Target: a formation energy of -1.52 eV/atom, within 0.09 eV/atom, among 12 crystals of space group I4/mmm. Each candidate is calculated with MACE-MPA-0 in MACE, one after the other.

Earlier calculations provide the mean nearest-neighbour distance for the candidates as follows.

```
candidate  mean nearest-neighbour distance (Å)
Al2TeO2                                  2.200
Al3Fe4                                   2.501
Sm2CuO4                                  2.165
BaAl4                                    2.875
K5Sr2Sb3                                 3.546
SrAl4                                    2.799
ZrNb2N3                                  2.203
CuPdSn                                   2.677
Hf2VN3                                   2.160
Ba3Ga2O6                                 2.187
NaLaBi                                   3.332
V7Ru                                     2.574
```

The choice of candidate follows a trend from earlier results for crystals of space group I4/mmm: where the mean nearest-neighbour distance is larger, the formation energy is mostly higher as well.

The search starts with K5Sr2Sb3, which gives -0.60 eV/atom. The result is too high, so the next candidate has a smaller mean nearest-neighbour distance: BaAl4, with 2.875 Å. It gives -0.24 eV/atom. The result for BaAl4 moved away from the target, against the rule of thumb, so mean nearest-neighbour distance is not all that counts. The search continues. Since the value is above the target, a crystal with a smaller mean nearest-neighbour distance is chosen next. This is ZrNb2N3, at 2.203 Å, and it gives -1.24 eV/atom. The result lies above the target. Next is Hf2VN3, whose mean nearest-neighbour distance of 2.160 Å is smaller, and the calculation gives -1.56 eV/atom. This crystal meets the target of -1.52 eV/atom, found after four runs.